This search fixes the strain along [001] under uniaxial stress for which ZrHf2SnO8 (P1) reaches a minimum direct gap of 3.569 eV, give or take 0.009 eV. Calculations: PBEsol, VASP 6.6.1. We can run the calculations only at 0, +0.8, +1.6 and +2.4 %.

We start at 0 % and get 3.402 eV. Since the first run already uses an extreme setting and its value is too low, the search can only move one way. +1.6 % is next and gives 3.522 eV. A straight line through the last two runs reaches the target at about +2.23 %. The nearest available setting is +2.4 %, and it gives 3.574 eV. This is within the tolerance, so the search stops here.

The following table collects the runs above in chronological order.

| strain (%) | minimum direct gap (eV) |
|---|---|
| 0 | 3.402 |
| 1.6 | 3.522 |
| 2.4 | 3.574 |